# Mean nearest-neighbour distance of Zr2Ti2CrN5 (Immm) as a function of strain along [100] under uniaxial stress

Target: a mean nearest-neighbour distance of 2.1539 Å for Zr2Ti2CrN5 (Immm), within 0.0007 Å. Setting varied: strain along [100] under uniaxial stress. Method: PET-OMat-S in UPET. For this question, the choice is limited to 0, +1.5, +3 and +4.5 %, since those are the only settings at which runs are possible.

Starting at 0 %, we obtain 2.1475 Å. The current value is too low, and stretching a crystal usually moves its atoms apart. This points to +1.5 % as the next setting. The run gives 2.1539 Å. That meets the target within the tolerance, which ends the search after two runs.